A target effective electron mass among crystals that contain antimony

The aim is to find, among 10 crystals that contain antimony, one with an effective electron mass of 0.115 mₑ, within 0.020 mₑ. Candidates are calculated one by one with PBEsol in SIESTA. From earlier calculations, the band gap is known for every candidate:

| candidate | structure | band gap (eV) |
|---|---|---|
| Al3SbAs2 | Imm2 | 1.028 |
| NaSbTeSe | R3m | 0.851 |
| Mg2Ge2SbAs2P | C2 | 0.568 |
| Li7SbO6 | R3 | 3.620 |
| NbSbS4 | I-4 | 0.511 |
| Al5Sb4As | Cm | 1.061 |
| Al5InSb4As2 | P3m1 | 0.336 |
| Li4Zn4SbP3 | P-43m | 0.370 |
| K3Sb | P6_3/mmc | 0.492 |
| Li16Sb2N8O | R-3 | 2.429 |

Earlier results for crystals that contain antimony suggest that a larger band gap usually comes with a larger effective electron mass. The search uses this. Li7SbO6 comes first. Its effective electron mass is 0.639 mₑ. The result exceeds the target, so a crystal with a smaller band gap follows. Al5Sb4As, with 1.061 eV, gives 0.319 mₑ. Above the target. Al5InSb4As2 has a smaller band gap, 0.336 eV, and gives 0.064 mₑ. A straight line through the last two results puts the target at a band gap of about 0.481 eV. K3Sb comes nearest among those left, at 0.492 eV, and gives 0.118 mₑ. A match. Search finished after four runs.